### Selecting from crystals of space group C2/m by minimum direct gap

Using the unnamed code with r2SCAN+rVV10, we go through 11 crystals of space group C2/m, one at a time, to find a minimum direct gap of 0.993 eV within 0.080 eV.

Here is the volume per atom of each candidate, as found in earlier calculations.

| candidate | volume per atom (Å³) |
|---|---|
| GeSnBi4Te8 | 33.4 |
| Sc4AlN5 | 10.7 |
| PtSnS4 | 21.3 |
| Sc4InN5 | 11.6 |
| Sc4GaN5 | 11.0 |
| ZrHfSe4 | 25.4 |
| ZrSeS | 24.3 |
| SrW2O6 | 13.8 |
| YNbO4 | 15.2 |
| In2Ge2O7 | 12.9 |
| Sc4BN5 | 10.4 |

We let earlier results for crystals of space group C2/m guide the choice. In those, the ones with a larger volume per atom mostly have a smaller minimum direct gap. For ZrHfSe4, the first candidate, we obtain 0.671 eV. The value falls short, so we look for a smaller volume per atom. ZrSeS has 24.3 Å³ and gives 0.980 eV. That meets the target of 0.993 eV, and this crystal is the one we were after.